# Finding the strain along [001] under uniaxial stress that gives Y9Sc2InN12 (C2/m) a chosen density

This example asks at which strain along [001] under uniaxial stress the density of Y9Sc2InN12 (C2/m) equals 5.708 g/cm³, to within 0.005 g/cm³. We answer it by calculations in UPET 0.3.1 with PET-OMat-S. Calculations are available only at the following settings: 0, +1, +2 and +3 %.

Our starting point is 0 %, which gives 5.776 g/cm³. The value so far is too high. Since stretching a crystal usually lowers its density, the next setting should lie on the side this indicates, so we try +2 %. It gives 5.705 g/cm³. This is within the tolerance of the target, so the search ends here. By interpolation between the runs, we can estimate that exactly 5.708 g/cm³ is reached at about +1.92 %.